Find, among 9 crystals of the NiAs type, one with an elastic constant C11 of 143 GPa within 2 GPa. Each candidate is calculated in turn with HSE06 in the unnamed plane-wave code.

Below, volume per atom for each candidate, taken from earlier calculations.

| candidate | volume per atom (Å³) |
|---|---|
| BaO | 20.422 |
| AuPb | 25.418 |
| SrO | 16.855 |
| RhPb | 20.313 |
| AuSn | 23.011 |
| PdPb | 21.882 |
| PtPb | 22.019 |
| IrPb | 20.668 |
| AuSi | 17.873 |

Use the trend found earlier for crystals of the NiAs type: a larger volume per atom mostly means a lower elastic constant C11.

The first candidate is PdPb, with an elastic constant C11 of 105 GPa. Too low, so the next pick has a smaller volume per atom: AuSi, 17.873 Å³, giving 142 GPa. The search ends here: this crystal is the one sought, after two runs.